We want the biaxial strain in the (0001) plane at which RbKAl2Ge2O8 (P3) has a minimum direct gap of 3.56 eV. A deviation of up to 0.01 eV is acceptable. The calculations use PBE in VASP. The allowed settings are 0, +1, +2 and +3 %, and no others.

A first calculation at 0 % yields 3.81 eV. The first setting lies at the end of the range. Its value is too high. So the search continues on the one side that is left, with +1 %. This gives 3.73 eV. The linear estimate is +3.1 %. Of the available settings, +3 % is nearest. It yields 3.56 eV. This is within the tolerance. The search ends here.